Finding the biaxial strain in the (10-10) plane that gives AlN (wurtzite) the wanted volume per atom

For AlN (wurtzite), we search for the biaxial strain in the (10-10) plane that gives a volume per atom of 10.161 Å³, within 0.020 Å³. Each run uses LDA in VASP. We pick the answer from -0.8, 0, +0.8 and +1.6 %, because those are the only settings we can run.

Our first run uses 0 % and returns 10.271 Å³. The current value is too high. Physics tells us that stretching a crystal usually gives it more volume. On that basis we pick -0.8 % next and get 10.161 Å³. This meets the target of 10.161 Å³ within the tolerance, which ends the search after two runs.